Which crystal, of 9 crystals of space group R-3m that contain oxygen, reaches a minimum direct gap of 1.2 eV, within 0.1 eV? Candidates are calculated singly with RPBE in GPAW 26.7.0. All geometries come from an earlier relaxation with PBEsol. Candidates with their known mean atomic mass:

<table>
<tr><th>candidate</th><th>mean atomic mass (u)</th></tr>
<tr><td>LiRhO2</td><td>35</td></tr>
<tr><td>LiAlO2</td><td>16</td></tr>
<tr><td>Zn2AlGa3O8</td><td>35</td></tr>
<tr><td>RhAgO2</td><td>61</td></tr>
<tr><td>AlCuO2</td><td>31</td></tr>
<tr><td>CuScO2</td><td>35</td></tr>
<tr><td>RbKSn2O3</td><td>59</td></tr>
<tr><td>NaInO2</td><td>42</td></tr>
<tr><td>MgZnO2</td><td>30</td></tr>
</table>

Among crystals of space group R-3m that contain oxygen, a higher mean atomic mass has mostly gone with a smaller minimum direct gap in earlier results. The choice follows this trend. First: LiAlO2. Result: 6.7 eV. That is too high, so the next candidate has a higher mean atomic mass: RhAgO2, at 61 u. It gives 0.7 eV. By a straight line through the two latest results, the target lies near a mean atomic mass of 57 u. RbKSn2O3, at 59 u, is nearest and gives 1.2 eV. That matches 1.2 eV within the tolerance. The search stops after three runs.